Goal: a band gap of 2.11 eV (within 0.02 eV) for InSe (single layer), reached by changing the share of In replaced by Ga. Calculations were done with PBEsol in the unnamed plane-wave code. Only the settings 0, 16.7, 50, 83.3 and 100 % were available for the runs.

A first run was made at 0 % and gave 1.65 eV. After the first run at the end of the range gave too low a value, the only settings left were on one side of it. We ran 16.7 % next. The result was 1.66 eV. The step had been in the right direction but too small. A run further on, at 50 %, gave 1.83 eV. The last step went the right way but not far enough, so the next run was at 83.3 %, further on. It gave 1.94 eV. The change was in the right direction and not large enough, so the next run went further, to 100 %, giving 2.10 eV. This was close enough to 2.11 eV, which ended the search after five runs.